Which of 12 crystals that contain mercury has a formation energy of -0.7615 eV/atom, within 0.0300 eV/atom? The formation energy is calculated with rSCAN in VASP 6.6.1, one candidate at a time. The table below gives the mean atomic mass of each candidate, known in advance.

| candidate | structure | mean atomic mass (u) |
|---|---|---|
| HgPtPb4 | I422 | 204 |
| Cd4HgSe5 | I-4m2 | 105 |
| HgPt3O6 | Cmmm | 88 |
| HgSiPN | P3m1 | 68 |
| GaHgSbSe | R3m | 118 |
| HgPbTe2 | R-3m | 166 |
| Cd2HgF6 | P-3m1 | 60 |
| NiHgPb4 | I422 | 181 |
| HgPbS2 | R-3m | 118 |
| Zn3HgS4 | P-4m2 | 66 |
| Cu2HgSnSe4 | I-42m | 95 |
| HgPbSe2 | R-3m | 141 |

The search relies on a trend seen in earlier results for crystals that contain mercury. Those with a higher mean atomic mass mostly have a higher formation energy.

Cd2HgF6 is calculated first. The result is -2.2197 eV/atom. That is too low, so the next candidate has a higher mean atomic mass: HgPbTe2, with 166 u. It gives -0.2364 eV/atom. A straight line through the last two results puts the target at a mean atomic mass of about 138 u. Of the remaining candidates, HgPbSe2 comes nearest, with 141 u, and gives -0.3708 eV/atom. Joining the last two results by a straight line suggests a mean atomic mass of about 68 u. HgSiPN, at 68 u, is the nearest remaining candidate and gives 0.0713 eV/atom. This is against the rule of thumb: HgSiPN lies further from the target. Other factors besides the mean atomic mass matter. The search continues. Since the value is too high, Zn3HgS4 is chosen next for its lower mean atomic mass, 66 u. It gives -0.7774 eV/atom. This crystal meets the target, which ends the search after five runs.